The aim is to find, among 14 crystals that contain oxygen, one with a density of 9.885 g/cm³ to within 0.200 g/cm³. Each candidate is calculated in turn with PET-OMat-S in UPET. The known mean atomic mass of all candidates is listed in the following table.

| candidate | structure | mean atomic mass (u) |
|---|---|---|
| Nb2MoO8 | Cmm2 | 37 |
| ScVO4 | I4_1/a | 27 |
| HfTi2WO8 | C222 | 49 |
| Zr2HfSiO8 | I-4 | 43 |
| Cd2Re2O7 | Fd-3m | 64 |
| ZrO2 | C2/m | 41 |
| Ta2NbSiO8 | P-4m2 | 51 |
| V2ZnCdO7 | C2 | 36 |
| TaO2 | rutile | 71 |
| ZrTiO4 | Pnc2 | 34 |
| ZrTa2SiO8 | P-4m2 | 51 |
| YCd4PO4 | P4/mmm | 63 |
| GaCuO2 | Cmc2_1 | 41 |
| MgCd3O4 | Pm | 53 |

The choice is guided by earlier results for crystals that contain oxygen: where the mean atomic mass is higher, the density is mostly higher as well.

The first result, for MgCd3O4, is 5.609 g/cm³.

The value is short of the target, so we pick TaO2, whose mean atomic mass is higher at 71 u. The calculation gives 9.863 g/cm³.

That meets the target of 9.885 g/cm³ within the tolerance. The search ends here, after two runs.